Which of 12 crystals of space group P3m1 has an elastic constant C33 of 137.5 GPa, to within 7.0 GPa? The elastic constant C33 is calculated with r2SCAN in VASP, one candidate at a time. From earlier calculations, the mean nearest-neighbour distance of each candidate is already known, as listed below.

\begin{tabular}{lr}
\hline
candidate & mean nearest-neighbour distance (Å) \\
\hline
Al3SbAs2 & 2.492 \\
AlGa2Sb3 & 2.660 \\
Al3BiSbAs & 2.586 \\
Si5Ge & 2.360 \\
MgCdO2 & 2.022 \\
Ge3TeSeS & 2.654 \\
Al3AsPN & 2.150 \\
Al2GaSbAs2 & 2.490 \\
MgHg2Te2Se & 2.716 \\
AlBSbP & 2.163 \\
GaB2As3 & 2.129 \\
AlGa5As6 & 2.453 \\
\hline
\end{tabular}

Previous results for crystals of space group P3m1 suggest that a larger mean nearest-neighbour distance generally accompanies a lower elastic constant C33. The choice of candidate is guided by this.

The search opens with MgHg2Te2Se, which gives 67.6 GPa. That is too low, so we turn to a crystal with a smaller mean nearest-neighbour distance: Al2GaSbAs2, whose mean nearest-neighbour distance is 2.490 Å. It gives 136.8 GPa. This crystal is therefore the one we wanted, found after two runs.